The question now is at which share of Si replaced by Ge the estimated Vickers hardness of Si5SnN8 (Pm) reaches 11.25 GPa, to within 0.20 GPa. I answer it with PBEsol calculations in the unnamed plane-wave code. For this question I work with the settings 40, 60, 80 and 100 % only, because those are the ones at which a run can be done.

At 80 % I obtain 10.36 GPa. Too low, then. I do not yet know which way to move, so I try 60 %, which gives 10.62 GPa. The last step went the right way but not far enough, so I go on to 40 %. This gives 11.61 GPa. I end the search without a match. Settings 40 % and 60 % bracket 11.25 GPa, yet both miss it by more than the tolerance. I report 40 %, the closer one, with 11.61 GPa, and note that linear interpolation puts the target near 47 %.